Question: which of these 15 crystals that contain barium reaches a band gap of 4.32 eV, within 0.20 eV? We answer it with HSE06@PBE in GPAW, one candidate per run. The structures used here come from an earlier relaxation with PBE, which is another method. The mean atomic mass of each candidate is already known. It is listed below.

```
candidate,structure,mean atomic mass (u)
BaHf2SnO6,Pmm2,70.90
Ba2LuNbO6,Fm-3m,63.85
Ba2SrZr3O9,P-3m1,52.00
Ba2ZnBi2,Ibam,151.60
BaPbCl2F2,R-3m,75.57
Ba3Mg2CdB3O9F3,R3,38.40
Ba2Hf2S3O3,Fmmm,77.58
BaSrLi8B4O12,Cmmm,19.83
Ba2TaBiO6,Fm-3m,76.06
BaMg2As2,P-3m1,67.16
BaPbS2O8,Pmc2_1,44.72
BaSrBi4O12,P2/m,69.60
BaSrF4,P4/mmm,50.16
Ba3GeO5,I4/mcm,62.73
Ba2CaZr2HfO9,Amm2,54.64
```

Among crystals that contain barium, the band gap is mostly smaller where the mean atomic mass is higher. This is known from earlier results. We choose candidates with it in mind.

The first candidate is BaSrBi4O12. The calculation gives 2.51 eV.

Too low. We move to a lower mean atomic mass and choose BaPbS2O8, whose mean atomic mass is 44.72 u. The result is 5.84 eV.

A linear estimate from the last two results gives a mean atomic mass of about 56.08 u. Among the crystals left, Ba2CaZr2HfO9 is nearest, at 54.64 u. It gives 5.20 eV.

We draw a straight line through the last two results. It points to a mean atomic mass of about 68.28 u. The closest remaining crystal is BaMg2As2 (67.16 u). Its result is 1.70 eV.

The linear estimate for the mean atomic mass is about 57.79 u. No crystal left matches it exactly. Ba3GeO5 comes closest with 62.73 u and gives 4.38 eV.

This is the crystal we were looking for.